Search for a target density among crystals that contain sulfur

The density of 12 crystals that contain sulfur is calculated one candidate at a time, with PBEsol in GPAW, until one comes within 0.10 g/cm³ of 3.84 g/cm³. The table below lists each candidate together with its mean atomic mass, which is already known.

| candidate | mean atomic mass (u) |
|---|---|
| CdSnTeS (P3m1) | 97.69 |
| Zn3HgS4 (P-43m) | 65.62 |
| KCrS2 (R-3m) | 38.80 |
| KInS2 (I-42d) | 54.51 |
| ScAg2SbS4 (P2/m) | 63.84 |
| ScSb2S4I (P4/mmm) | 67.95 |
| CsYS2 (R-3m) | 71.48 |
| Sn3SeS2 (I4/mmm) | 83.20 |
| Mg2Cd2SeS3 (P3m1) | 56.07 |
| AuSbSeS (R3m) | 107.44 |
| BaSnTeS (Pmm2) | 103.92 |
| TaCuS3 (Pnma) | 68.14 |

For crystals that contain sulfur, a higher mean atomic mass has in earlier results usually been accompanied by a higher density. The next candidate was selected accordingly.

1. For the first candidate, BaSnTeS, the density comes out as 5.20 g/cm³.
2. The value exceeds the target. The next candidate therefore has a lower mean atomic mass: CsYS2, at 71.48 u, which gives 4.25 g/cm³.
3. From the last two results, a linear estimate gives a mean atomic mass of roughly 57.48 u. The nearest remaining candidate, Mg2Cd2SeS3, has 56.07 u and gives 3.81 g/cm³.

This crystal is therefore the one sought.